# Picking one of the crystals of space group P4/mmm that contain palladium by its mean nearest-neighbour distance

This section searches 11 crystals of space group P4/mmm that contain palladium for one with a mean nearest-neighbour distance of 2.65 Å. A deviation of 0.02 Å is allowed. Each candidate is calculated separately with PBE in VASP.

The table below shows the known mean atomic mass of each candidate.

```json
[
  {"candidate": "Nb6PdPt", "mean atomic mass (u)": 107},
  {"candidate": "Cu6PdSn", "mean atomic mass (u)": 76},
  {"candidate": "Co4CuPd", "mean atomic mass (u)": 68},
  {"candidate": "MnPdO2", "mean atomic mass (u)": 48},
  {"candidate": "Cr6PdRuN2", "mean atomic mass (u)": 55},
  {"candidate": "Fe3Pd2Pt", "mean atomic mass (u)": 96},
  {"candidate": "InPd5P", "mean atomic mass (u)": 97},
  {"candidate": "CoNi2Pd", "mean atomic mass (u)": 71},
  {"candidate": "NaGa6Pd", "mean atomic mass (u)": 68},
  {"candidate": "EuPd2As2", "mean atomic mass (u)": 103},
  {"candidate": "Ni3PdSi8", "mean atomic mass (u)": 42}
]
```

The choice of candidate follows earlier results. For crystals of space group P4/mmm that contain palladium, the mean atomic mass and the mean nearest-neighbour distance mostly rise together. For the first run, I chose Ni3PdSi8. Its calculated mean nearest-neighbour distance is 2.38 Å. Since the value is too low, the search moves to a higher mean atomic mass. The next candidate is Co4CuPd, with 68 u. It gives 2.37 Å. With Co4CuPd, the search moved in the wrong direction. This goes against the rule of thumb. Other things besides the mean atomic mass must matter. The next step follows. Since the value is too low, the search moves to a higher mean atomic mass. The next candidate is Fe3Pd2Pt, with 96 u. It gives 2.69 Å. This is too high. The next choice is Cu6PdSn, which has a lower mean atomic mass of 76 u. Its result is 2.64 Å. This crystal meets the target. No further candidates need to be checked.